We look for the pressure at which the volume per atom of Ti3Al (P6_3/mmc) reaches 15.71 Å³, within 0.03 Å³, and answer this with PBEsol calculations in VASP. At present the workflow accepts just the settings 0, 1.5, 3 and 4.5 GPa.

We start at 1.5 GPa and get 15.90 Å³. The last run leaves the value too high. It is known that pressure lowers the volume per atom. Accordingly, the next run takes 3 GPa, giving 15.72 Å³. The result matches 15.71 Å³ within the tolerance, and the search stops after two runs.